Search for the biaxial strain in the (100) plane that yields a specified minimum direct gap in CdCu2SiTe4 (I-42m)

Calculations with SOGGA11-X, performed in VASP, are used to find the biaxial strain in the (100) plane that brings the minimum direct gap of CdCu2SiTe4 (I-42m) to 2.943 eV within 0.008 eV. The structures used here were obtained from a previous relaxation with HSE06. Runs can be carried out at -4.5, -3, -1.5 and 0 % and at no other settings.

A first run at −1.5 % gives 2.917 eV.

As the value is too low and one run gives no indication of the direction to take, the calculation is repeated at −4.5 %, yielding 2.758 eV.

The previous step went in the wrong direction, so the next calculation is performed at 0 %, on the other side, and gives 2.957 eV.

Neither −1.5 % nor 0 % gives a result within the tolerance of the target, although these neighbouring settings bracket 2.943 eV. The closest result is that of 0 %, 2.957 eV. By linear interpolation, the target would be reached at about −0.5 %.